In-plane stress of GaIn3Se3S (P3m1) as a function of biaxial strain in the (0001) plane

The question is what biaxial strain in the (0001) plane brings the in-plane stress of GaIn3Se3S (P3m1) to −1.361 GPa, give or take 0.200 GPa. It is settled by PBE+D3(BJ) calculations in the unnamed code. Runs are possible only at -3, -1.5, +1.5 and +3 %.

A first run is made at +1.5 %. It gives 1.186 GPa.

So far the result is too high. It is known that more stretching needs more tensile stress. The search therefore moves to −1.5 %, which gives −1.348 GPa.

That meets the target of −1.361 GPa within the tolerance, so no further runs are needed.